Here we search among 10 crystals of space group Pmm2 that contain silicon for a density of 6.216 g/cm³. A result within 0.200 g/cm³ counts as a match. We calculate the candidates one after another with PBE in GPAW. To guide the search, we can use the mean atomic mass, which is known for all candidates. Here it is:

```
candidate   mean atomic mass (u)
Ti2VMoSi4                  44.37
Si11C                      26.75
Si5Ge2PbC4                 45.08
TiNbW2Si4                  77.60
Ti2NbWSi4                  60.60
Si5Ge8Sn3                  67.35
Ti2TaMoSi4                 60.62
TiTaSiGe                   82.38
Ti2NbMoSi4                 49.62
ZrTa3Si4                   93.30
```

Earlier calculations on crystals of space group Pmm2 that contain silicon show a trend that guides our choice: crystals of this kind with a higher mean atomic mass mostly have a higher density.

1. We begin the search with Ti2VMoSi4. The result is 5.087 g/cm³.
2. Since the value is too low, a crystal with a higher mean atomic mass is chosen next. This is Ti2NbMoSi4, with 49.62 u, and it gives 5.448 g/cm³.
3. If we draw a straight line through the last two results, it reaches the target at a mean atomic mass of roughly 60.79 u. The closest remaining candidate is Ti2TaMoSi4 (60.62 u), which gives 6.639 g/cm³.
4. From a straight line through the two most recent results, we aim for a mean atomic mass of about 56.71 u. The nearest candidate left is Ti2NbWSi4, at 60.60 u, and the calculation gives 6.625 g/cm³.

The search has now run its course without finding the crystal it was looking for. Based on the results and the rule we followed, the mean atomic mass of that crystal should lie between 49.62 u and 60.60 u. The remaining candidates all lie outside this range. For reference, the closest result was that of Ti2NbWSi4, at 6.625 g/cm³.